Calculations with PBE in VASP 6.6.1 are used to identify the biaxial strain in the (0001) plane that brings the strain normal to the plane of Ta9Co2S6 (P-62m) to 1.1 %, within 0.1 %. Results can be obtained at -1.5, -0.75, +0.75 and +1.5 %, and at no other settings.

An initial calculation at -0.75 % yields 0.7 %. It is known that a crystal that is stretched in a plane usually gets thinner across it. As the value at this stage is too low, the search proceeds to -1.5 %, which gives 1.4 %. Although the results for the adjacent settings -1.5 % and -0.75 % enclose the target of 1.1 %, both lie outside the tolerance. Of the two, -1.5 % gives the closer value, 1.4 %. On a linear interpolation the target would be reached at about -1.18 %.